At what pressure does GaIn3Cu4O8 (P2/m) reach a density of 6.65 g/cm³, within 0.03 g/cm³? I addressed this with a series of PBEsol calculations in VASP. Calculations can be carried out only at the following settings: 0, 3, 6 and 12 GPa.

The first run, at 0 GPa, gave 6.37 g/cm³.

Given that pressure raises the density, and that the value so far was too low, the appropriate next setting was 3 GPa. At this setting I found 6.51 g/cm³.

From a linear estimate through the last two points, the target should lie at roughly 6.0 GPa. I chose 6 GPa as the nearest available setting, which gave 6.64 g/cm³.

With this value inside the tolerance, I stopped the search after three runs in total.